# A target maximum atomic spin moment among crystals of space group P4mm that contain silver

There are 8 candidates, all crystals of space group P4mm that contain silver. The goal is a maximum atomic spin moment of 3.85 μB, with a tolerance of 0.03 μB. Calculations use LAK in VASP, one crystal at a time. These calculations start from structures relaxed with PBE. Earlier calculations give the density of states near the Fermi level of each candidate:

| candidate | DOS within 0.2 eV of the Fermi level (states/eV per atom) |
|---|---|
| Fe2Ni3Ag3 | 0.782 |
| Fe2Co3Ag3 | 0.599 |
| MnGaNiAg | 0.512 |
| Fe2Ag3Pd3 | 0.775 |
| MnInNiAg | 0.462 |
| MnAlNiAg | 0.550 |
| TiAlCoAg | 0.628 |
| MnCdNiAg | 0.524 |

For crystals of space group P4mm that contain silver, density of states near the Fermi level and maximum atomic spin moment tend to move in opposite directions. Earlier results show a higher density of states near the Fermi level mostly paired with a smaller maximum atomic spin moment. This steers the choice.

The first candidate is Fe2Ag3Pd3. Its maximum atomic spin moment comes out at 3.49 μB. This undershoots. The search turns to TiAlCoAg, whose density of states near the Fermi level is lower at 0.628 states/eV per atom. The result is 1.31 μB. The result for TiAlCoAg moved away from the target. This goes against the rule of thumb. The density of states near the Fermi level alone does not decide the outcome. To bring the value up, we picked MnInNiAg, with a lower density of states near the Fermi level of 0.462 states/eV per atom, and obtained 4.08 μB. A straight line through the last two results points to a density of states near the Fermi level of roughly 0.476 states/eV per atom. Among those left, MnGaNiAg is nearest with 0.512 states/eV per atom. Its result is 3.85 μB. This is the crystal that was looked for. The search took four runs.